### Adjustment of strain along [100] under uniaxial stress to reach a specified volume per atom for Pt8Si5Ge3 (Pm)

For Pt8Si5Ge3 (Pm), the strain along [100] under uniaxial stress yielding a volume per atom of 15.690 Å³ to within 0.007 Å³ is sought. r2SCAN calculations with the unnamed code are used for this purpose. No settings other than -1, 0, +1 and +2 % were available for the calculations.

An initial run at +1 % yields 15.648 Å³. Because stretching a crystal usually gives it more volume and the current value was too low, +2 % was chosen for the next run, giving 15.689 Å³. With this value, the target of 15.690 Å³ is reached within the tolerance after two runs, and the search was stopped.